The electronic permittivity of crystals that contain germanium: finding a match to a target

The task: find which of 15 crystals that contain germanium reaches an electronic permittivity of 4.2, within 0.2, calculating one candidate at a time with PBE in VASP.

Known values of band gap from earlier calculations:

| candidate | structure | band gap (eV) |
|---|---|---|
| Si2GeSnO8 | Immm | 2.1 |
| ZrGeO4 | Pmn2_1 | 1.8 |
| Ti3GeO8 | Immm | 1.4 |
| HfTiGe2O8 | Immm | 1.4 |
| GeSiC2 | P-4m2 | 1.5 |
| TiBe2GeO6 | R3 | 3.0 |
| RbKAl2Ge2O8 | P3 | 3.7 |
| ZrTiGe2O8 | P2 | 2.5 |
| Mg2Zn2SiGeO8 | Imm2 | 2.3 |
| Si3Ge2SnN8 | Pm | 2.3 |
| HfTiGe2O8 | C222 | 2.9 |
| Si3GeC4 | P-43m | 1.6 |
| MgGeO3 | R32 | 2.7 |
| Si3GeO8 | Immm | 3.5 |
| GeC2O6 | C222 | 4.0 |

Earlier results for crystals that contain germanium show that those with a larger band gap mostly have lower values of electronic permittivity. This guides the choice.

1. The first candidate is Mg2Zn2SiGeO8, with an electronic permittivity of 3.7.
2. Too low. Moving to a smaller band gap, the next candidate is Si2GeSnO8 (2.1 eV), which yields 4.1.

Being close enough to 4.2, this crystal ends the search.